# The band gap of crystals that contain scandium and the search for a target value

The question is which of 8 crystals that contain scandium has a band gap within 0.10 eV of 0.41 eV. Calculations with PBEsol in VASP are made for one candidate after another.

The candidates are listed below together with their mean nearest-neighbour distance. Each value is taken from earlier calculations.

```
candidate,structure,mean nearest-neighbour distance (Å)
YScAg2H8,I-4,1.8846
Sc5InN6,P2/m,2.2272
ScInO3,R3,2.0847
YScGa2O6,P-3m1,1.9811
Sc2GaAs2P,P-6m2,2.5288
SrScGeH,P-6m2,2.4350
ScGa3O6,P-3m1,1.9587
ScAl2GaInN5,Cm,1.9445
```

Among crystals that contain scandium, a larger mean nearest-neighbour distance mostly goes with a smaller band gap, as earlier results show. The search uses this to choose the next candidate.

The first candidate, YScAg2H8, gives 0.81 eV.

Since the result lies above the target, a crystal with a larger mean nearest-neighbour distance is taken next: ScGa3O6, at 1.9587 Å, which gives 2.38 eV.

Contrary to expectation, ScGa3O6 lies further from the target. This shows that the mean nearest-neighbour distance alone does not decide the outcome. Since the result is too high, SrScGeH is chosen next for its larger mean nearest-neighbour distance of 2.4350 Å. It yields 0.00 eV.

Being below the target, this calls for a candidate with a smaller mean nearest-neighbour distance. Sc5InN6, at 2.2272 Å, gives 0.42 eV.

The result meets the target of 0.41 eV within the tolerance. This crystal is the one sought, and the search ends after four runs.